**The longitudinal speed of sound across crystals that contain zinc and the search for a desired value**

Which of 15 crystals that contain zinc attains a longitudinal speed of sound of 3.897 km/s, within a tolerance of 0.070 km/s? Candidates are calculated in turn, at the r2SCAN level in GPAW.

Previous calculations provide the volume per atom for all of the candidates. These values are given below.

```
candidate	structure	volume per atom (Å³)
ZnIn2Se4	P-42m	27.3
ZnHgSeS	Pmm2	24.2
ZnCd3Te3S	Amm2	30.7
ZnTe	rock salt	23.4
ZnTe	P6_422	25.7
ZnCdTe2	P3m1	31.6
Zn4SeS3	P-43m	20.2
ZnIr	CsCl type	13.6
ZrZn	CsCl type	18.3
ZnCdTe2	I-42d	31.4
Zn2HgTe2S	P3m1	27.5
ZnAg	R-3m	15.8
Zn2Cd2SeS3	P3m1	23.0
Zn2GeSnAs4	I-4	23.8
ZnAlPSe	R3m	21.4
```

Which candidate to try is decided with reference to crystals that contain zinc, for which earlier work shows that a larger volume per atom is mostly accompanied by a lower longitudinal speed of sound. First in line is ZrZn, with a calculated longitudinal speed of sound of 5.107 km/s. Being too high, the result points towards a larger volume per atom. The choice falls on ZnIn2Se4 (27.3 Å³), which gives 3.608 km/s. The two most recent results, taken as lying on a straight line, indicate a volume per atom of approximately 25.6 Å³. ZnTe (P6_422), with 25.7 Å³, is closest to this and yields 3.914 km/s. As the value lies within the tolerance of the target, this crystal is the one sought, found after three runs.